We searched among 10 crystals of the CsCl type that contain tin for one with a density of states near the Fermi level of 0.292 states/eV per atom, within 0.010 states/eV per atom, calculating the density of states near the Fermi level of one candidate at a time with r2SCAN in VASP. Each candidate's mean nearest-neighbour distance had been calculated earlier. The values were as follows.

| candidate | mean nearest-neighbour distance (Å) |
|---|---|
| CuSn | 2.879 |
| SnSb | 3.271 |
| NiSn | 2.741 |
| SnPb | 3.355 |
| SiSn | 3.010 |
| ThSn | 3.360 |
| AuSn | 3.043 |
| PtSn | 2.893 |
| CoSn | 2.716 |
| AgSn | 3.061 |

For crystals of the CsCl type that contain tin, earlier results indicated that a larger mean nearest-neighbour distance mostly went with a higher density of states near the Fermi level. We used this to choose among the candidates.

The first candidate was PtSn, whose density of states near the Fermi level came out as 0.503 states/eV per atom. Since the last result was too high, a candidate with a smaller mean nearest-neighbour distance was taken. For CoSn (2.716 Å), 0.298 states/eV per atom was obtained. This crystal fell within the tolerance, so the search was complete after two runs.